Finding a target maximum atomic spin moment among crystals of space group F-43m

The goal here is to find, among 14 crystals of space group F-43m, one with a maximum atomic spin moment of 1.3 μB, within 0.1 μB. Candidates were calculated one after another with PBEsol in FLEUR. The crystal structures were relaxed beforehand with PBE, a different method from the one used for the values here. Earlier calculations give the following values of density of states near the Fermi level for the candidates.

```json
[
  {"candidate": "CoNi2Mo", "DOS within 0.2 eV of the Fermi level (states/eV per atom)": 1.2},
  {"candidate": "LiTiPbH6", "DOS within 0.2 eV of the Fermi level (states/eV per atom)": 0.4},
  {"candidate": "CoNi2Pd", "DOS within 0.2 eV of the Fermi level (states/eV per atom)": 1.4},
  {"candidate": "FeCoNi2", "DOS within 0.2 eV of the Fermi level (states/eV per atom)": 1.2},
  {"candidate": "GdZnHgPt", "DOS within 0.2 eV of the Fermi level (states/eV per atom)": 0.6},
  {"candidate": "MnCoNiSn", "DOS within 0.2 eV of the Fermi level (states/eV per atom)": 0.9},
  {"candidate": "FeCoPd2", "DOS within 0.2 eV of the Fermi level (states/eV per atom)": 1.0},
  {"candidate": "AlCoAgRu", "DOS within 0.2 eV of the Fermi level (states/eV per atom)": 1.1},
  {"candidate": "MnCoNiPb", "DOS within 0.2 eV of the Fermi level (states/eV per atom)": 0.9},
  {"candidate": "GaNiPtRe", "DOS within 0.2 eV of the Fermi level (states/eV per atom)": 1.2},
  {"candidate": "MnGaNiPt", "DOS within 0.2 eV of the Fermi level (states/eV per atom)": 0.6},
  {"candidate": "MnCoNiSi", "DOS within 0.2 eV of the Fermi level (states/eV per atom)": 0.9},
  {"candidate": "Mn2FeCo", "DOS within 0.2 eV of the Fermi level (states/eV per atom)": 1.1},
  {"candidate": "AlNiCuRu", "DOS within 0.2 eV of the Fermi level (states/eV per atom)": 1.2}
]
```

The choice is guided by earlier results for crystals of space group F-43m. In these, crystals with a higher density of states near the Fermi level mostly have a smaller maximum atomic spin moment.

1. First in line is MnCoNiSn. Its maximum atomic spin moment is 3.4 μB.
2. Too high, so we looked for a higher density of states near the Fermi level. The choice is CoNi2Mo, whose density of states near the Fermi level is 1.2 states/eV per atom, and the result is 0.7 μB.
3. Too low, so we looked for a lower density of states near the Fermi level. The choice is AlCoAgRu, whose density of states near the Fermi level is 1.1 states/eV per atom, and the result is 1.4 μB.

This crystal meets the target of 1.3 μB and is the one we wanted. The search took three runs.